From 13 crystals that contain silicon, a crystal is to be identified whose maximum zone-centre phonon frequency without LO shift is 974 cm⁻¹, within 30 cm⁻¹. The maximum zone-centre phonon frequency without LO shift is obtained one candidate at a time from MACE-MPA-0 calculations in MACE. Earlier calculations give the following values of mean nearest-neighbour distance for the candidates.

| candidate | structure | mean nearest-neighbour distance (Å) |
|---|---|---|
| Si11Ge | Pmm2 | 2.369 |
| SnSiO4 | C222_1 | 1.693 |
| NiIrSi | half-Heusler | 2.407 |
| La2Ag2Si3O10 | I4/mmm | 1.931 |
| Mg2In2HgSi | Pm | 2.852 |
| CoPt2Si6 | P-3m1 | 2.384 |
| Co3PdSi2Ge2 | Pm | 2.317 |
| Si7Sn3 | R3m | 2.478 |
| Hf2Si3Sn2C3 | R3m | 2.182 |
| W2MoSi6 | C222 | 2.546 |
| CoNi4Si10 | C2/m | 2.330 |
| HfTi3Si6Ge2 | P2 | 2.601 |
| ZrSi2GeO8 | I-42m | 1.767 |

The choice is guided by earlier results for crystals that contain silicon: where the mean nearest-neighbour distance is larger, the maximum zone-centre phonon frequency without LO shift mostly takes a smaller value.

For Si11Ge, the first candidate, the calculation gives 418 cm⁻¹.

The result lies below the target. The next choice is therefore SnSiO4, whose mean nearest-neighbour distance of 1.693 Å is smaller. Its result is 990 cm⁻¹.

The result matches the target of 974 cm⁻¹ within the tolerance, so this crystal is the one looked for, found after two runs.